Screening of crystals that contain hafnium for a target elastic constant C33

The question was which of 8 crystals that contain hafnium would reach an elastic constant C33 of 403 GPa, to within 9 GPa. To answer it, the elastic constant C33 was calculated for one candidate after another with PET-OMAD-S, using UPET. Earlier calculations had given the volume per atom for each candidate, as shown in the following table.

| candidate | structure | volume per atom (Å³) |
|---|---|---|
| Zr3HfC3N | R3m | 12.4 |
| SrHf2W2S6 | P4/mmm | 19.2 |
| ZrHfRu2Sb2 | R3m | 20.4 |
| HfH2 | I4/mmm | 8.5 |
| HfNb2CN2 | P3m1 | 11.0 |
| HfAlWC | P-6m2 | 14.4 |
| LaHfN2 | R-3m | 14.1 |
| HfSi4C5 | P3m1 | 11.4 |

Earlier results showed a trend for crystals that contain hafnium: those with a larger volume per atom mostly had a lower elastic constant C33. This guided which candidate was tried.

The first candidate was HfAlWC, with a calculated elastic constant C33 of 281 GPa. Since the result was below the target, I moved to a smaller volume per atom and took HfNb2CN2 (11.0 Å³). This gave 397 GPa. Since this was close enough to 403 GPa, this crystal was the one looked for and the search ended after two runs.